Search for the pressure at which Zr3Al (Cu3Au type) reaches a target Fermi velocity

It is to be determined at which pressure the Fermi velocity of Zr3Al (Cu3Au type) reaches 3.57 ×10⁵ m/s, within 0.02 ×10⁵ m/s. This is answered by calculations with r2SCAN in the unnamed plane-wave code. No setting other than 0, 2, 4, 6 and 8 GPa can be used in a run.

A first calculation at 0 GPa yields 3.29 ×10⁵ m/s. Because the first run was placed at the end of the available range and its value was too low, the search is restricted to the settings on one side. The next run uses 4 GPa, and 3.48 ×10⁵ m/s is obtained. A straight line through the last two runs reaches the target at about 5.9 GPa. The nearest available setting, 6 GPa, is used next and gives 3.58 ×10⁵ m/s. The target is thereby met within the tolerance, so no further runs are made.

A complete record of the runs is given in the following table, ordered as they were performed.

| pressure (GPa) | mean Fermi velocity (×10⁵ m/s) |
|---|---|
| 0 | 3.29 |
| 4 | 3.48 |
| 6 | 3.58 |